At which thickness of a film with (100) faces does the density of states near the Fermi level of Zr2N (rutile) come to 0.792 states/eV per atom, give or take 0.020 states/eV per atom? We answer this with PBEsol runs in SIESTA. The available settings are limited to 5.4, 8.1, 10.7 and 13.4 Å, and the answer must be sought among these.

We started at 10.7 Å and got 0.907 states/eV per atom. That is too high, and one run doesn't show which way to go, so we tried 8.1 Å next. It gives 1.024 states/eV per atom. Wrong way. A run at 13.4 Å, on the opposite side, gives 0.802 states/eV per atom. This falls within the tolerance of the target, and the search ends after three runs.